We are looking for a crystal among 14 crystals that contain aluminium with a band gap of 3.77 eV, give or take 0.20 eV. Each candidate is calculated in turn with HSE06@PBE in GPAW. The crystal structures had been relaxed with PBEsol before these calculations. The mean atomic mass is already known for every candidate, as listed below.

```
candidate	mean atomic mass (u)
Al2GaIn2As5 (C2)	72.79
AlGa3O6 (R32)	33.21
Al2Ga2As3P (P-4m2)	56.14
Al3GaO6 (R32)	24.67
AlN (WC type)	20.49
HfAl2SnO6 (R3)	44.72
AlIn2P3 (I-4m2)	58.26
Al6Sb3As2P (P31m)	59.00
Al3InO6 (Cm)	29.18
Al2In3BN6 (P31m)	41.11
AlGa2N3 (Cc)	34.74
AlGaSbP (P3m1)	62.36
Al2InP3 (Imm2)	43.62
GaAlN2 (C2)	31.18
```

In earlier results for crystals that contain aluminium, the crystals with a smaller band gap were mostly the ones with a higher mean atomic mass, so we use the mean atomic mass to guide the search.

First up is Al3InO6, with a band gap of 4.99 eV. To bring the value down, we choose a crystal with a higher mean atomic mass, namely Al2In3BN6 (41.11 u). The result is 1.95 eV. Drawing a straight line through the last two points, the target should be near a mean atomic mass of 33.97 u. We take AlGa3O6 (33.21 u), the nearest one left, and get 5.04 eV. A straight line through the last two results puts the target at a mean atomic mass of about 36.46 u. Of the candidates left, AlGa2N3 comes nearest (34.74 u), and it gives 3.83 eV. The result falls inside the tolerance, so this crystal is the one we were after.